### Target density for CuRh2N2Cl2 (R3m): a search over the biaxial strain in the (11-20) plane

At which biaxial strain in the (11-20) plane does the density of CuRh2N2Cl2 (R3m) come to 6.30 g/cm³, within 0.01 g/cm³? I answered this with calculations using PET-OMAD-S in UPET. Only 0, +0.75, +1.5 and +2.25 % can be used as settings.

Starting at 0 %, I obtain 6.36 g/cm³.

The value so far is too high. Since stretching a crystal usually lowers its density, I moved to +1.5 %, which gave 6.26 g/cm³.

Drawing a straight line through the two most recent results puts the target at roughly +0.90 %. The nearest setting I can use is +0.75 %. It gives 6.31 g/cm³.

This falls within the tolerance, which ends the search after three runs.